Using VASP with PBEsol, the search determines the pressure at which the density of Pd3Pt5Si8 (Pm) equals 10.923 g/cm³, within a tolerance of 0.010 g/cm³. The available settings are 0, 1.5, 3 and 4.5 GPa, and runs at any other setting are not possible.

A first calculation at 0 GPa yields 10.675 g/cm³.

It is known that pressure raises the density. With the value so far too low, the workflow continues on the side this indicates and calculates 1.5 GPa, which yields 10.760 g/cm³.

The linear estimate from the last two runs is about 4.4 GPa. Taking the nearest available setting, 4.5 GPa, the calculation gives 10.922 g/cm³.

This result lies within the tolerance around the target of 10.923 g/cm³, so the search stops here after three runs.